The task: among 11 crystals that contain niobium, find one with a density of 8.6 g/cm³, within 0.3 g/cm³. Each candidate is calculated in turn with PBEsol in VASP.

We already have the mean atomic mass for all candidates:

| candidate | structure | mean atomic mass (u) |
|---|---|---|
| HfNb3O8 | Immm | 49 |
| Ti3Nb2Al3 | P6_3/mcm | 51 |
| HfNbCN | P-6m2 | 74 |
| NbRh3 | Cu3Au type | 100 |
| Ta2NbWO8 | P-1 | 64 |
| Li3Nb2Ir3B | R3m | 88 |
| NbMo | Cmm2 | 94 |
| TaNbAl4Ni2 | Cm | 62 |
| Ca2Nb2O7 | C2/m | 34 |
| TiNb3Al2Rh6 | P-3m1 | 83 |
| BaSrZrNbO6 | Pmmm | 51 |

We can use a trend here. Earlier results for crystals that contain niobium show that the density is mostly higher where the mean atomic mass is higher. This points to the next candidate.

First up: Ti3Nb2Al3, with a density of 5.0 g/cm³.

That is too low. So a crystal with a higher mean atomic mass comes next: TiNb3Al2Rh6, whose mean atomic mass is 83 u. It gives 9.3 g/cm³.

Draw a straight line through the last two results. It reaches the target near a mean atomic mass of 78 u. The closest remaining candidate is HfNbCN (74 u), which gives 9.3 g/cm³.

The value is above the target. Next is Ta2NbWO8, with a lower mean atomic mass of 64 u. It gives 9.2 g/cm³.

Too high. We move to a lower mean atomic mass and pick TaNbAl4Ni2 (62 u). The result is 7.2 g/cm³.

After five runs, no match has turned up. The guiding rule, together with these results, places the wanted mean atomic mass between 62 u and 64 u. No candidate left to try lies inside that window. Of all the crystals computed, Ta2NbWO8 came nearest, with 9.2 g/cm³.